The target is a minimum direct gap of 1.237 eV for AlIn2As3 (P3m1), within 0.010 eV. The setting to vary is the strain along [11-20] under uniaxial stress. Each run uses B3LYP in PySCF 2.15.1. The geometries used here were relaxed with another method, PBEsol. The available settings are -3.6, -2.4, -1.2 and 0 %, and no others.

We begin at 0 % and get 1.301 eV. The first run sat at an end of the range. Its value was too high. So only the settings on one side are left. We try -1.2 % next and get 1.258 eV.

The value moved toward the target but did not reach it. A run further on, at -2.4 %, gives 1.201 eV. The search ends without a match. 1.237 eV falls between the results of the neighbouring settings -2.4 % and -1.2 %, but neither is within the tolerance. The closest is -1.2 %, at 1.258 eV. Interpolating in a straight line gives about -1.6 %.